At what shear strain between [100] and [001] does the mean nearest-neighbour distance of TaWSi3Ge (P4mm) come to 2.639 Å, within 0.002 Å? This is settled by calculations with PBEsol in VASP 6.6.1. Runs could be performed at 0, +2.25, +4.5 and +6.75 % and at no other settings.

The first run, at +2.25 %, gives 2.632 Å. The value is too low, but one run cannot show the direction. A second run at +4.5 % gives 2.620 Å.

By a linear estimate from the last two runs, the target lies at about +0.9 %. The nearest setting, 0 %, yields 2.640 Å. This is close enough to the target, and three runs suffice.

In order of execution, the runs are as follows.

```
strain (%)	mean nearest-neighbour distance (Å)
2.25	2.632
4.5	2.620
0	2.640
```